For VW2MoS8 (P3m1), we look for the pressure that gives a lattice parameter a of 3.140 Å within 0.001 Å. The lattice parameter a is calculated with PBE+D3(BJ), using VASP. Only the following settings can be used in a run: 0, 0.5, 1, 1.5 and 2 GPa.

The first setting tried is 0 GPa, which gives 3.149 Å. The next run uses 0.5 GPa and gives 3.145 Å. This choice follows from two facts: the value so far is too high, and pressure usually shortens the lattice parameters. A straight line through the last two runs reaches the target at about 1.12 GPa. The nearest available setting is 1 GPa, and it gives 3.140 Å. The result meets the target of 3.140 Å within the tolerance. The search stops here.

All runs from this section are collected in the following table, in the order they were carried out.

| pressure (GPa) | a (Å) |
|---|---|
| 0 | 3.149 |
| 0.5 | 3.145 |
| 1 | 3.140 |